The effective hole mass of 12 crystals of space group C2/m is calculated one candidate at a time, with r2SCAN in VASP 6.6.1, until one reaches 0.7 mₑ within 0.1 mₑ. All calculations used structures relaxed earlier with PBEsol.

For each candidate, the band gap from earlier calculations is:

| candidate | band gap (eV) |
|---|---|
| La4Y2O9 | 4.2 |
| CaCd2C3N6 | 3.1 |
| CaH2CS3Cl | 0.6 |
| ScInO3 | 3.6 |
| ScAlN2 | 1.2 |
| Y2Sc3N5 | 0.4 |
| Sc3AlN4 | 0.6 |
| NaCrO2 | 2.6 |
| Mg2CdC3N6 | 3.4 |
| YSc2Al3N6 | 1.4 |
| Ca2CdC3N6 | 3.4 |
| YGaInN3 | 1.1 |

Among crystals of space group C2/m, those with a larger band gap have mostly had a larger effective hole mass in earlier results, and the search uses this.

Starting with Y2Sc3N5 gives an effective hole mass of 0.4 mₑ.

The value falls short of the target, so the next candidate has a larger band gap. YGaInN3, at 1.1 eV, gives 0.7 mₑ.

This meets the target within the tolerance, so the search ends here with this crystal.